Problem: at which pressure does the density of ScZnInO4 (R3m) reach 5.51 g/cm³, within 0.01 g/cm³? Calculations with PBEsol in VASP 6.6.1 answer this. Runs can be carried out at 0, 2, 4 and 8 GPa and at no other setting.

The search begins at 0 GPa, where the value is 5.44 g/cm³. The current result is too low. It is known that pressure raises the density. The search therefore moves to 2 GPa, which yields 5.51 g/cm³. The tolerance is met, so no further run is needed.